# Finding the share of Nb replaced by Ta that gives NbP (I4_1md) a chosen transverse speed of sound

The aim is to find the share of Nb replaced by Ta at which NbP (I4_1md) has a transverse speed of sound of 3.365 km/s, within 0.030 km/s. The runs use PET-OMAD-S in UPET 0.3.1. The possible settings are 0, 25, 50, 75 and 100 %. Values between them were not calculated.

The first run is made at 100 %. The result is 3.099 km/s. A result that is too low at an extreme setting leaves settings on one side only. The search therefore continued with 75 %. This run gave 3.213 km/s. By a linear estimate, the target lies at about 42 %. The run is made at 50 %, the nearest possible setting. It yields 3.354 km/s. This is within the tolerance, and the search ended.